We looked for the pressure that brings the minimum direct gap of Zr4HfO10 (R-3m) to 4.433 eV (tolerance 0.010 eV), calculating with r2SCAN+D3(BJ)-ATM in the unnamed code. All structures were relaxed with r2SCAN before these calculations. Only 0, 5, 10, 15 and 20 GPa can be used as settings for the runs.

Starting at 5 GPa, we obtain 4.307 eV. Too low, but a single run gives no direction, so we added a run at 0 GPa. It gives 4.238 eV. The last two points, joined by a straight line, meet the target at about 14.1 GPa. We used 15 GPa, the nearest setting, which gives 4.432 eV. That is within the tolerance of the target, so the search stops here.

The full sequence of runs is set out below in the order in which they were made.

<table>
<tr><th>pressure (GPa)</th><th>minimum direct gap (eV)</th></tr>
<tr><td>5</td><td>4.307</td></tr>
<tr><td>0</td><td>4.238</td></tr>
<tr><td>15</td><td>4.432</td></tr>
</table>